## Which of the crystals that contain indium has the desired formation energy?

Which of 12 crystals that contain indium has a formation energy of -1.889 eV/atom, within 0.070 eV/atom? The formation energy is calculated with PBEsol in SIESTA 5.4.2, one candidate at a time.

The following table gives the mean nearest-neighbour distance for every candidate, taken from earlier calculations.

```
candidate    structure  mean nearest-neighbour distance (Å)
AlInB2O6           R-3                                 1.52
In2Rh           P4/mmm                                 2.74
GaInSbAs          Pmm2                                 2.60
InNi3AgBi         P3m1                                 2.62
GaIn3O6             R3                                 2.06
In2Co6CN         Fm-3m                                 2.06
YScInN3           Cmmm                                 2.28
MgIn3       Cu3Au type                                 3.24
Ga2In2SiO8        C2/m                                 1.86
Ga2In2AsN3         R3m                                 2.10
InCuAuSn          P3m1                                 2.67
AlIn3O6             Cm                                 1.98
```

Among crystals that contain indium, previous calculations indicate that a larger mean nearest-neighbour distance usually goes with a higher formation energy. This trend informs which candidate to examine next.

1. The search starts with In2Co6CN, which gives -0.111 eV/atom.
2. Since the value is too high, the next candidate should have a smaller mean nearest-neighbour distance. AlInB2O6, with 1.52 Å, gives -2.570 eV/atom.
3. The target should lie near a mean nearest-neighbour distance of 1.67 Å, by a straight line through the last two results. Ga2In2SiO8 has 1.86 Å, the nearest value left. The calculation gives -1.937 eV/atom.

This crystal is therefore the one sought, and the search ends here.